### A target band gap in crystals of three elements

Here's the question. We have 10 crystals of three elements. Which one has a band gap of 1.43 eV, within 0.05 eV? We calculate the band gap with SCAN in GPAW 26.7.0, one candidate at a time. One thing to know: the crystal structures came from an earlier relaxation with r2SCAN+D3(BJ). For each candidate we already know the mean atomic mass. Here it is:

| candidate | mean atomic mass (u) |
|---|---|
| GaInS2 (P6_3mc) | 62 |
| WTeS (R3m) | 114 |
| ZrPbBr6 (P312) | 97 |
| Al2SeS (Cm) | 41 |
| GaIn3Te4 (Pm) | 116 |
| In2SeS (Cm) | 85 |
| Ge2CO2 (I-4m2) | 38 |
| GaIn3Se4 (Pm) | 91 |
| Hf3Se5S (R3) | 107 |
| Zr3Se4S2 (P-3m1) | 73 |

For crystals of three elements, a higher mean atomic mass mostly goes with a smaller band gap. That is what earlier results show. So it guides our choice. For Al2SeS, the band gap is 1.77 eV. That's our starting point. Above target. Next is GaInS2, whose mean atomic mass is higher, at 62 u. We get 1.39 eV. That is within the tolerance of the target. So we have found it, after two runs.